This search goes through 13 crystals that contain oxygen looking for a minimum direct gap of 5.175 eV within 0.100 eV. The minimum direct gap of each candidate comes from a separate PBE0 calculation in VASP. Structure relaxation was done in an earlier step, using PBEsol.

For every candidate the mean atomic mass is known in advance, as shown here.

| candidate | structure | mean atomic mass (u) |
|---|---|---|
| ZrTiPb2O6 | R3m | 64.95 |
| ZrTiPb2O6 | Amm2 | 64.95 |
| YSc2AlO6 | P-6m2 | 30.18 |
| AuSbO2 | P3m1 | 87.68 |
| LiIO3 | P6_3 | 36.37 |
| BaSrTi2O6 | R3m | 41.67 |
| Mg2HfO4 | Imma | 41.59 |
| KSn2BiO6 | P4/mmm | 58.15 |
| Ta2O5 | Pbam | 63.13 |
| TiSnO3 | cubic perovskite | 42.91 |
| Sr2TaBiO6 | R-3 | 66.12 |
| SrHf2PbO6 | Fm-3m | 74.78 |
| La2YScO6 | P3m1 | 50.77 |

For crystals that contain oxygen, earlier calculations suggest that as mean atomic mass rises, minimum direct gap tends to fall. The choice of the next candidate follows this trend.

1. We start with AuSbO2, which gives 2.990 eV.
2. That is too low, so we move to a crystal with a lower mean atomic mass: KSn2BiO6, at 58.15 u. It gives 5.117 eV.

This is the crystal we were looking for, and the search ends here.